The task is to find a crystal among 10 crystals of space group P-4m2 whose band gap is 0.9 eV. A deviation of 0.1 eV is allowed. We calculate one candidate after another with rSCAN in GPAW. The atomic positions and cells had already been relaxed with PBE. We already have the mean atomic mass of each candidate. The table shows these values.

| candidate | mean atomic mass (u) |
|---|---|
| AlInAs2 | 73 |
| Li2ZnCdAs2 | 57 |
| GaAlAs2 | 62 |
| GaAlP2 | 40 |
| Ca2PbP2 | 70 |
| Al2SbP | 52 |
| GaAlN2 | 31 |
| HfSnO4 | 60 |
| GaAlSb2 | 85 |
| AlGaBi2 | 129 |

For crystals of space group P-4m2, earlier results link two properties. A higher mean atomic mass mostly comes with a smaller band gap. We pick candidates with this in mind.

GaAlAs2 is calculated first. Its band gap is 1.3 eV.

We are above the target. Next is AlInAs2, with a higher mean atomic mass of 73 u. Its result is 0.9 eV.

The result is close enough to the target. This crystal is the answer.